We seek, among 10 films with (11-20) faces that contain arsenic, a crystal whose surface energy is 0.45 J/m², to within 0.01 J/m². Candidates are calculated one after another with PET-OMAD-S in UPET.

The table below lists the mean nearest-neighbour distance of each candidate, as known from earlier calculations.

```
candidate           crystal structure   film  mean nearest-neighbour distance (Å)
InAs(11-20)                  wurtzite  4.3 Å                                2.595
Ga2InBiAs2(11-20)                P3m1  8.6 Å                                2.550
AlBAsN(11-20)                     R3m  8.1 Å                                1.731
Al3AsN2(11-20)                   P3m1  6.5 Å                                1.938
Al3InBAs5(11-20)                  R3m  7.9 Å                                2.346
In3Sb2As(11-20)                  P3m1  6.8 Å                                2.727
MgBe2As2(11-20)                 P-3m1  7.5 Å                                2.322
GaInAs2(11-20)                   P3m1  6.2 Å                                2.506
Al3Ga2SbAs4(11-20)                R3m  4.1 Å                                2.432
AlCdAsSe(11-20)                   R3m  6.2 Å                                2.453
```

Among films with (11-20) faces that contain arsenic, a larger mean nearest-neighbour distance has in earlier results mostly gone together with a lower surface energy. The search draws on this tendency.

Starting with Al3AsN2(11-20), we obtain 0.63 J/m². Too high a result points to a crystal with a larger mean nearest-neighbour distance. The choice is Al3InBAs5(11-20), with 2.346 Å. It yields 0.53 J/m². A linear estimate gives a mean nearest-neighbour distance of about 2.672 Å for the target. Of the candidates left, In3Sb2As(11-20) lies closest, at 2.727 Å. It gives 0.44 J/m². The result falls within the tolerance around the target. This crystal is therefore the one looked for, found after three runs.